### A screen of crystals of space group Pm-3m that contain oxygen by shear modulus

Which of 12 crystals of space group Pm-3m that contain oxygen had a shear modulus of 184.41 GPa, within 5.00 GPa? The shear modulus was calculated for one candidate at a time with PBEsol in the unnamed code.

Earlier calculations had already given the mean nearest-neighbour distance of each candidate, as listed below.

| candidate | mean nearest-neighbour distance (Å) |
|---|---|
| NbO | 2.096 |
| Lu3MgO | 2.515 |
| ZnCd3O4 | 2.304 |
| La3ZrO | 2.708 |
| Hf4O | 2.409 |
| Y3AlO | 2.531 |
| Zn3CdO4 | 2.201 |
| TaO | 2.096 |
| Sr3VO4 | 2.468 |
| Sc3CuO | 2.319 |
| Sr3SnO | 2.757 |
| La3MgO | 2.731 |

For crystals of space group Pm-3m that contain oxygen, earlier results suggested that a larger mean nearest-neighbour distance usually meant a lower shear modulus, so the search followed that lead. First came Lu3MgO, and its shear modulus turned out to be 56.65 GPa. The result fell short, so a crystal with a smaller mean nearest-neighbour distance came next. TaO, at 2.096 Å, gave 181.41 GPa. That was close enough to 184.41 GPa, so this crystal was the one the search had been looking for. It took two runs.